Finding the pressure at which Na4SiGeO6 (Cm) reaches a target band gap

The aim of this numerical experiment is to find the pressure at which the band gap of Na4SiGeO6 (Cm) reaches 3.31 eV, within 0.04 eV, using PBE+D3(BJ) calculations in SIESTA. All calculations start from crystal structures that had been relaxed beforehand with PBE. The setup permits computations at 0, 3, 6 and 9 GPa, and no further settings are included in the series.

We begin at 9 GPa, where the calculation yields 3.72 eV. The extreme setting used in the first run produced a value that was too high, which leaves only one side of the range open. The run with 3 GPa follows and gives 3.43 eV. Drawing a straight line through the two most recent results, we estimate that the target is reached near 0.5 GPa. We therefore run at 0 GPa, the closest available setting, and obtain 3.24 eV. No available setting meets the tolerance. The target of 3.31 eV lies between the results for the neighbouring settings 0 GPa and 3 GPa, but neither comes close enough. The closer of the two is 0 GPa, with 3.24 eV, and a straight line between the two results reaches the target at about 1.1 GPa.